Which of these 11 crystals of four elements has a shear modulus of 139.53 GPa, within 4.00 GPa? I calculated the shear modulus with PET-OMAD-S in UPET 0.3.1, one candidate at a time. The volume per atom of each candidate is already known from earlier calculations, and I list it in the table below.

```
candidate	structure	volume per atom (Å³)
ZnCdHgTe3	Cm	32.1
Ti3Ta3Cu2Ru4	P-3m1	14.7
GaInAsN	I2_12_12_1	18.4
ScAl2InN4	P2/m	10.0
SrCu2SiS4	I-42m	19.2
GaInSeS	Pm	22.6
YSc2In3N6	Imm2	12.4
LaYNb2O8	C2	13.0
Zn2Cd3HgSe6	Cm	26.2
Ba2Li2Cd3Sn3	Cm	26.5
Mg2BeCd2Te5	R3m	31.4
```

In earlier results for crystals of four elements, the shear modulus is mostly lower when the volume per atom is larger. This trend guides the choice.

1. I started with Ti3Ta3Cu2Ru4, which gives 42.54 GPa.
2. Since the result is below the target, I picked ScAl2InN4, with a smaller volume per atom of 10.0 Å³. Its result is 140.15 GPa.

That is close enough to 139.53 GPa, so the search ends with this crystal.